To find which of 10 crystals that contain sulfur reaches an effective electron mass of 0.41 mₑ within 0.02 mₑ, the candidates are calculated in turn with PW91 in GPAW 26.7.0. The crystal structures used here were relaxed beforehand with PBE. Previous calculations have determined the band gap of each candidate. These values are collected in the table below.

```
candidate,band gap (eV)
Zn5Hg3S8 (P3m1),0.498
Si2SnS6 (C2),1.401
TiPt2SnS8 (C2/m),0.377
Zn6TeSO4 (Cm),0.918
MgZn2Hg3S6 (P3m1),0.309
InTl2SbS4 (P-42m),0.953
RbAgS (I4/mmm),1.725
Mg2Zn2SeS3 (Amm2),2.074
HgPbS2 (P3m1),0.629
SrAgAsS3 (Cc),1.962
```

Previous results for crystals that contain sulfur point to a common trend, in which candidates with a larger band gap mostly have a larger effective electron mass. This trend is used to pick the next candidate.

The search begins with Zn5Hg3S8, which gives 0.09 mₑ. The result is below the target. The search therefore moves to a crystal with a larger band gap, Si2SnS6 (1.401 eV), which gives 0.49 mₑ. Because the value is too high, the search turns to InTl2SbS4, which has a smaller band gap (0.953 eV). The calculation gives 0.41 mₑ. This value matches 0.41 mₑ within the tolerance, so this crystal is the one that was looked for.